Sought here is the biaxial strain in the (11-20) plane that gives MgO (wurtzite) a mean nearest-neighbour distance of 2.0109 Å within 0.0009 Å. The values come from PET-OMat-S in UPET 0.3.1. Runs are possible only at 0, +1, +2 and +3 %.

With +2 % as the starting point, the value is 2.0047 Å.

The value so far is too low. Since stretching a crystal usually moves its atoms apart, the next run moves to +3 %, which gives 2.0109 Å. This falls within the tolerance, so the search for 2.0109 Å ends with two runs.